## Films with (001) faces screened for a target electron affinity

Calculations with PBE0@PBE in GPAW 26.7.0 are used to identify which of 10 films with (001) faces has an electron affinity of 3.4 eV, to within 0.1 eV. They are done one candidate at a time. Structural relaxation was carried out beforehand, with PBEsol. For each candidate, the band gap has already been calculated. These values are collected in the following table.

| candidate | crystal structure | film | band gap (eV) |
|---|---|---|---|
| La2CdSnO6(001) | P2_1/c | 9.0 Å | 4.011 |
| RbCl(001) | rock salt | 13.1 Å | 6.811 |
| HfSO(001) | P2_13 | 8.4 Å | 4.038 |
| TaNO(001) | P2_1/c | 7.7 Å | 3.837 |
| CaF2(001) | Pnma | 10.4 Å | 9.268 |
| MgTa2O6(001) | P4_2/mnm | 9.2 Å | 5.316 |
| GeSnO4(001) | P-42_1m | 18.3 Å | 2.534 |
| BiS2(001) | C2/m | 13.2 Å | 2.418 |
| MgWO4(001) | P2/c | 9.9 Å | 5.737 |
| SiGeO4(001) | P2_1/c | 7.0 Å | 5.610 |

The choice is guided by earlier results for films with (001) faces, which show that those with a larger band gap mostly have a smaller electron affinity.

Starting with MgWO4(001), the electron affinity is found to be 3.0 eV.

Too low. We move to a smaller band gap and take MgTa2O6(001), whose band gap is 5.316 eV. The result is 3.9 eV.

A linear estimate from the last two results suggests a band gap of about 5.550 eV. The closest remaining candidate is SiGeO4(001), at 5.610 eV, which yields 3.3 eV.

This agrees with the target of 3.4 eV within the tolerance, which identifies the crystal sought after three runs.